The question is which of 13 crystals that contain gallium has a minimum direct gap of 0.69 eV, within 0.09 eV. The minimum direct gap is calculated with PBE in Quantum ESPRESSO 7.5, one candidate at a time.

Each candidate's mean atomic mass, which is known in advance, appears in the following table.

```
candidate,structure,mean atomic mass (u)
Be2GaN2Cl,P-6m2,25.2
Ga7As6P,R3m,69.2
AlGa6As5P2,Cm,63.0
ScGaN2,Pmc2_1,35.7
AlGaB2N4,Pm,21.8
GaIn3Cd2O8,R-3m,54.8
Ga5In2P7,R3m,56.8
ScGaO3,cubic perovskite,32.5
AlGa4As5,R3m,68.0
Sc3GaN4,Pm,32.6
Ga3InAsP3,Cm,61.5
AlGa3In2N6,Cm,45.8
GaInS3,R-3,56.1
```

For crystals that contain gallium, earlier calculations indicate that the minimum direct gap is mostly smaller where the mean atomic mass is higher. The search made use of this.

A calculation for ScGaO3, the first candidate, yields 2.08 eV. Since the value exceeds the target, the next candidate is GaIn3Cd2O8, whose mean atomic mass is higher at 54.8 u. Its result is 0.98 eV. Drawing a straight line through the last two points suggests a mean atomic mass of roughly 60.7 u, and Ga3InAsP3, at 61.5 u, is the closest candidate left. Its value is 0.74 eV. Its result meets the target of 0.69 eV within the tolerance, which identifies it as the crystal sought.